The task was to find, by calculation with PBEsol in GPAW 26.7.0, the pressure at which NiCu2Sn (F-43m) has a Fermi velocity of 8.967 ×10⁵ m/s within 0.030 ×10⁵ m/s. These values were computed on structures that had already been relaxed with PBE. I should say that runs are possible at 0, 5, 10 and 15 GPa and at nothing in between.

The first setting tried was 5 GPa, and it gave 8.542 ×10⁵ m/s. That is too low, and from one run alone it isn't clear which way to go, so the second run was at 15 GPa. It gave 8.957 ×10⁵ m/s. This result is close enough to 8.967 ×10⁵ m/s, so no further runs are needed. The search took two runs in total.